**How I found the pressure for a chosen effective hole mass in Li2MgSi2O6 (R-3)**

The question is at which pressure the effective hole mass of Li2MgSi2O6 (R-3) reaches 2.138 mₑ, within 0.040 mₑ. I answered it with PBE calculations in Quantum ESPRESSO 7.5. For this I'm restricted to runs at 0, 3, 6, 9 and 12 GPa.

My first run was at 0 GPa, which gives 2.748 mₑ. With the first run placed at one end of the range of settings and its result too high, all remaining candidates lie on a single side. Among them, 3 GPa comes next, and it gives 2.648 mₑ. That step went the right way but not far enough, so I went further, to 6 GPa. It gives 2.273 mₑ. The last step helped but wasn't enough, so I went further to 9 GPa, which comes out at 2.137 mₑ. Since this is within the tolerance, I ended the search here.

Here are all the runs I just described, in the order I made them:

| pressure (GPa) | hole mass (mₑ) |
|---|---|
| 0 | 2.748 |
| 3 | 2.648 |
| 6 | 2.273 |
| 9 | 2.137 |